We look for the pressure that brings the lattice parameter c of Sr2InCu3O7 (Pmmm) to 11.383 Å within 0.020 Å, using PBE in the unnamed plane-wave code. Runs are possible at 0, 2, 4 and 8 GPa, and at no other setting.

The first run, at 0 GPa, gives 11.549 Å. We know that pressure usually shortens the lattice parameters. With the current value too high, this points to 4 GPa, which yields 11.373 Å.

With this run the target 11.383 Å is met within the tolerance. The search is complete after two runs. Interpolation between the runs puts exactly 11.383 Å at about 3.77 GPa.